Choosing the pressure that gives NiSi2 (fluorite) a wanted lattice parameter a

The question is at which pressure the lattice parameter a of NiSi2 (fluorite) reaches 5.3239 Å, within 0.0040 Å. Calculations with PET-OMAD-S in UPET 0.3.1 answer it. We can run calculations at the following settings only: 0, 2, 4, 6 and 8 GPa.

At 0 GPa, the first run gives 5.3944 Å. The current value is too high. From physics, pressure usually shortens the lattice parameters. The search therefore moves to 2 GPa. This run gives 5.3719 Å. By a linear estimate, the target lies at about 6.3 GPa. We take the nearest available setting, 6 GPa. The result is 5.3314 Å. The last step helped but did not go far enough. The next run, at 8 GPa, goes further. It gives 5.3120 Å. No available setting meets the target. The results for 6 GPa and 8 GPa lie on either side of 5.3239 Å. Both miss the tolerance. The closest is 6 GPa, which gives 5.3314 Å. Straight-line interpolation puts the target at about 6.8 GPa.